## Adjusting the biaxial strain in the (0001) plane to set the basal-plane product of resistivity and mean free path of Y2C (R-3m)

Let us ask at what biaxial strain in the (0001) plane the basal-plane product of resistivity and mean free path of Y2C (R-3m) equals 13.74 ×10⁻¹⁶ Ω m², allowing a tolerance of 0.05 ×10⁻¹⁶ Ω m². The answer comes from calculations with PBEsol, made in the unnamed code. Calculations are available only at the following settings: -3, -2, -1 and 0 %.

The first run, at 0 %, gives 14.60 ×10⁻¹⁶ Ω m². A value that is too high at the very edge of the range leaves only one side to search. Of the settings on that side, -1 % comes next. It gives 14.11 ×10⁻¹⁶ Ω m².

By a linear estimate from the two latest runs the target lies at about -1.8 %, so the next run is made at -2 %, the nearest setting available. It gives 13.77 ×10⁻¹⁶ Ω m². With this result inside the tolerance, the search is complete. It took three runs.